### Going through crystals that contain arsenic for one with the wanted band gap

Which of these 12 crystals that contain arsenic has a band gap of 1.914 eV, give or take 0.080 eV? We work through them one by one with HSE06 runs in VASP. Structures come from an earlier relaxation with PBEsol. For guidance, the mean atomic mass of each candidate, already known:

| candidate | mean atomic mass (u) |
|---|---|
| Sr2Ca2AsPBr2 (I4/mmm) | 65 |
| ScNbAs2 (P-6m2) | 72 |
| AlTlAsP (Pmm2) | 84 |
| K4Mg4Sb3As (I4mm) | 58 |
| GaInBAs3 (P3m1) | 70 |
| Al2In4As5P (Cm) | 77 |
| Al2BSb2As (I-4m2) | 64 |
| GaIn2As2P (P3m1) | 80 |
| NbAs (I4_1md) | 84 |
| Al6AsP5 (Pm) | 33 |
| CsMnAs (P4/nmm) | 88 |
| Mg3AsH3 (Pm-3m) | 22 |

For crystals that contain arsenic, past results show mean atomic mass and band gap mostly moving in opposite directions: a higher mean atomic mass, a smaller band gap. That steers the search.

Starting with NbAs: 0.000 eV. Below target. Next is Al6AsP5, with a lower mean atomic mass (33 u). Result: 2.088 eV. The last result is above the target, so the search moves to a higher mean atomic mass. K4Mg4Sb3As, with 58 u, gives 1.965 eV. That settles it: this is the crystal we were looking for.